**Finding a crystal with a given shear modulus among crystals of space group Amm2 that contain silver**

Here is our question. Which of 9 crystals of space group Amm2 that contain silver has a shear modulus of 28.99 GPa, within 0.60 GPa? We calculate the shear modulus for one candidate at a time, using EAM in LAMMPS.

The next table shows one known value per candidate. It is the mean nearest-neighbour distance, taken from earlier calculations.

```
candidate   mean nearest-neighbour distance (Å)
Cu3AgPt2                                 2.6225
Ti3Ag5                                   2.8756
AgAu2PdPt2                               2.7738
AgAu2Pd2Pt                               2.7761
Co9Ag                                    2.4921
AgAu2Pd3                                 2.7949
CuAg6Pt7                                 2.7132
Al5Ag3                                   2.8558
AgAu2Pt3                                 2.7769
```

Earlier work on crystals of space group Amm2 that contain silver gives us a hint. If the mean nearest-neighbour distance is larger, the shear modulus is mostly lower. We follow this hint when choosing. We start with CuAg6Pt7. The calculation gives 48.62 GPa. The result is above what we want. We turn to Al5Ag3, which has a larger mean nearest-neighbour distance of 2.8558 Å. Its calculation gives 28.79 GPa. That is a match. The crystal meets the target of 28.99 GPa, and the search ends after two runs.